Using PBE in VASP 6.6.1, we look for the share of Si replaced by Ta that brings the volume per atom of SiC (zinc blende) to 10.48 Å³, within 0.20 Å³. Here the calculation accepts only a few settings, namely 0, 25, 50, 75 and 100 %.

We start with 25 % and obtain 11.56 Å³. Too high. With only one run we lack a direction, so we calculate at 50 % and find 12.51 Å³.

The value drifts the wrong way, so we switch to the other side with 0 % and obtain 10.50 Å³. The result matches 10.48 Å³ within the tolerance, which ends the search.